For Lu3Ga5Ni (P-62m), we searched for the strain along [0001] under uniaxial stress at which the transverse strain equals -0.226 % to within 0.020 %, using PBE as implemented in VASP. Only the settings -1, -0.5, +0.5 and +1 % are accessible in these calculations.

A first run at -0.5 % gives 0.120 %. At this point the value is too high. It is known that a crystal that is stretched in one direction usually shrinks across it. Following this, we chose +0.5 %, which gives -0.116 %.

A straight line through the last two runs reaches the target at about +0.97 %. The nearest available setting is +1 %, which gives -0.229 %. This is within the tolerance, so the search is complete.